**Sn (I4/mmm): share of Sn replaced by Pb required for a target lattice parameter a**

The question is at which share of Sn replaced by Pb the lattice parameter a of Sn (I4/mmm) reaches 3.8857 Å, within 0.0020 Å. Calculations with PET-OMAD-S in UPET answer it. Calculations are available only at 0, 3.12, 6.25 and 12.5 %.

The search starts at 3.12 %, which gives 3.8912 Å. This is too high, and a single run does not show which way to go, so a second run is made at 6.25 %. It gives 3.9018 Å. The last step led away from the target, and the run at 0 %, on the other side, yields 3.8845 Å. This is close enough to the target, and three runs suffice.